# Biaxial strain in the (100) plane needed for a chosen density in SiGe2SnO8 (Imm2)

At which biaxial strain in the (100) plane does the density of SiGe2SnO8 (Imm2) reach 6.122 g/cm³, within 0.020 g/cm³? We answer this with PBEsol calculations in GPAW. The available settings are -1.5, 0, +1.5 and +3 %. No other settings can be run.

At 0 %, the first run gives 5.967 g/cm³. So far the result is too low. We know that stretching a crystal usually lowers its density. This points to −1.5 %, which gives 6.109 g/cm³. This lies within the tolerance of the target. The search took two runs.